Here we have 13 crystals of space group P3m1 that contain phosphorus. We want one whose minimum direct gap is 2.4 eV, give or take 0.1 eV. The runs use GLLB-SC in GPAW 26.7.0, one candidate at a time. The structures used here come from an earlier relaxation with PBEsol.

The known values of the mean atomic mass are these:

| candidate | mean atomic mass (u) |
|---|---|
| Al3AsP2 | 36 |
| GaB2PN2 | 25 |
| In2AsP | 84 |
| Al4Ga4AsP7 | 42 |
| AlTlAsP | 84 |
| Al4GaInP6 | 40 |
| AlGa2AsP2 | 51 |
| B3SbAsP | 43 |
| GaBSbP | 58 |
| AlGaAsP | 51 |
| Al2InAsP2 | 51 |
| Ca2PCl | 37 |
| Ga2InP3 | 58 |

Earlier results hold a useful hint for crystals of space group P3m1 that contain phosphorus. Those with a higher mean atomic mass tend to have a smaller minimum direct gap. So the mean atomic mass guides the search. We begin with Ca2PCl and obtain 4.0 eV. This is too high. So we pick a crystal with a higher mean atomic mass: GaBSbP, with 58 u. It gives 1.3 eV. Too low. We need a lower mean atomic mass, so we take Al4GaInP6 (40 u). It gives 2.5 eV. This crystal meets the target of 2.4 eV. The search ends after three runs.